Goal: a lattice parameter a of 9.8734 Å ± 0.0090 Å for Ti2FeS4 (spinel), by varying the pressure. Calculations: optB88-vdW, SIESTA 5.4.2. Runs can be made at 0, 2, 4 and 6 GPa only.

A first run at 0 GPa yields 10.0618 Å. Pressure usually shortens the lattice parameters. With the value too high, the search moves to 2 GPa, which gives 9.9923 Å. A linear estimate puts the target at about 5.4 GPa, so 6 GPa is next and gives 9.8732 Å. The target of 9.8734 Å is met within the tolerance, and the search stops here.